Search over the strain along [110] under uniaxial stress for Ba2SnO4 (I4/mmm), target density 6.639 g/cm³, tolerance 0.007 g/cm³. Method PBEsol, program GPAW. Settings that can be run are limited to -1, 0, +1 and +2 %.

First run at -1 %: 6.694 g/cm³. With the value too high, 0 % is taken next, since stretching a crystal usually lowers its density. Obtained: 6.660 g/cm³. Straight-line estimate: +0.6 %. Next run at the nearest available setting, +1 %. Result 6.626 g/cm³. 0 % and +1 % are adjacent settings. The target 6.639 g/cm³ lies between their results, but neither is within tolerance. Closest: +1 %, with 6.626 g/cm³. Linear interpolation between the two reaches the target at about +0.6 %.